# Finding the pressure that gives CaAl2SnO6 (R32) a chosen minimum direct gap

The question is which pressure brings the minimum direct gap of CaAl2SnO6 (R32) to 1.90 eV, within 0.01 eV. Calculations with r2SCAN in GPAW 26.7.0 answer it. The set of possible settings is limited to 0, 5, 10 and 15 GPa.

The search starts at 15 GPa. The result is 1.97 eV. The first setting lay at the edge of the range. The resulting value was too high. The search could only continue in one direction. It continued with 10 GPa. The value there is 1.90 eV. The result lies within the tolerance. No further runs are needed.